### Search over pressure for a target density in Ga2SbAs (P-4m2)

The aim here is to find the pressure at which Ga2SbAs (P-4m2) has a density of 5.347 g/cm³, within 0.020 g/cm³. The density was calculated with PET-OMat-S in UPET. Runs could be performed only at 0, 0.5, 1 and 2 GPa.

Starting at 0 GPa, we obtain 5.199 g/cm³. At this point the value is too low. It is known that pressure raises the density. Following this, we chose 1 GPa, which gives 5.298 g/cm³. Moving in the same direction, but further, to 2 GPa, gives 5.390 g/cm³. Settings 1 GPa and 2 GPa are adjacent, and their results enclose the target of 5.347 g/cm³. Neither is close enough, however. The best available choice is 2 GPa, which gives 5.390 g/cm³. Drawing a straight line between the two results, one would expect the target near 1.53 GPa.